### Search over strain along [100] under uniaxial stress for a target minimum direct gap in Al3InAs2P2 (Pmm2)

Objective: a minimum direct gap of 1.748 eV ± 0.004 eV for Al3InAs2P2 (Pmm2), reached by adjusting the strain along [100] under uniaxial stress. Method: r2SCAN, run in VASP 6.6.1. No settings other than -1.6, -0.8, 0, +0.8 and +1.6 % can be run.

The first run, at 0 %, gives 1.707 eV. Since the value is too low and one run does not show the trend, the next run is at +1.6 %. Result: 1.748 eV. The search ends here, since the result is close enough to the target. Total: two runs.